Required biaxial strain in the (001) plane for a given mean nearest-neighbour distance of KTiCuN2 (P-4m2)

I need the biaxial strain in the (001) plane at which KTiCuN2 (P-4m2) has a mean nearest-neighbour distance of 2.1706 Å, with a tolerance of 0.0007 Å. To find it I ran PET-OMAD-S calculations in UPET 0.3.1 at several settings. For this check, calculations are possible at -0.5, 0, +0.5 and +1 % only, and I cannot add intermediate settings.

At 0 % the result is 2.1616 Å. Status: the value is too low. From physics, stretching a crystal usually moves its atoms apart. I therefore ran +0.5 % next, which returned 2.1657 Å. A straight line through the last two runs reaches the target at about +1.10 %. The nearest available setting is +1 %, which gives 2.1703 Å. The result is within tolerance of the target, so no further runs are needed. Total: three runs.